Which of 9 point defects in crystals that contain oxygen had a change in volume per atom of -0.751 %, within 0.080 %? To find out, we calculated the change in volume per atom of one candidate at a time, using r2SCAN+rVV10 in the unnamed code. We began by looking up the distance to the site's neighbours of each candidate, which earlier calculations had already provided. These values are collected here.

| candidate | crystal structure | defect | mean distance to neighbours (Å) |
|---|---|---|---|
| Ca2SnO4 | Pbam | Ga-doped, cell of 56 atoms | 2.06 |
| Ta2NiO6 | P4_2/mnm | Cu-doped, cell of 36 atoms | 2.09 |
| SiSn6O8 | F-43m | Li-doped, cell of 30 atoms | 1.87 |
| CrIn2TeO8 | Cmmm | F-doped, cell of 24 atoms | 2.00 |
| Y2ZnNiO6 | R-3 | Al-doped, cell of 40 atoms | 1.90 |
| ZrSiO4 | I4_1/amd | Lu-doped, cell of 48 atoms | 2.27 |
| Ti3PbO8 | Cmmm | In-doped, cell of 48 atoms | 2.14 |
| Y2Si2O7 | P2_1/m | B-doped, cell of 44 atoms | 1.47 |
| BaSrTi2O6 | R3m | Bi-doped, cell of 40 atoms | 2.14 |

We used a trend seen in earlier results for point defects in crystals that contain oxygen: those with a larger distance to the site's neighbours mostly had a larger change in volume per atom. This guided which candidate we picked.

The first candidate was Cu-doped Ta2NiO6, and its change in volume per atom came out as 0.234 %.

The result was above the target. We therefore picked Ga-doped Ca2SnO4, with a smaller distance to the site's neighbours of 2.06 Å, and got -0.773 %.

This was the crystal we had been looking for, so the search stopped here.